Finding the biaxial strain in the (11-20) plane that gives La2O3 (P-3m1) the right band gap

The aim here is to find the biaxial strain in the (11-20) plane at which the band gap of La2O3 (P-3m1) reaches 3.496 eV, within 0.010 eV. Calculations with PBEsol in VASP provide the answer. Runs are available at -4.5, -3, -1.5 and 0 % and at no other settings.

The first run, at -1.5 %, gives 3.722 eV. Too high, then. With just one result there is no telling which way to turn, so the search tries 0 % next and obtains 3.779 eV. The last step went the wrong way, so the next run is made on the other side, at -3 %. It gives 3.635 eV. Heading the right way but not yet far enough, the search pushes on to -4.5 %, where the result is 3.503 eV. This is within the tolerance of the target value, so no further runs are needed.

The table below lists every run described above, in the order in which it was carried out.

```
strain (%)	band gap (eV)
-1.5	3.722
0	3.779
-3	3.635
-4.5	3.503
```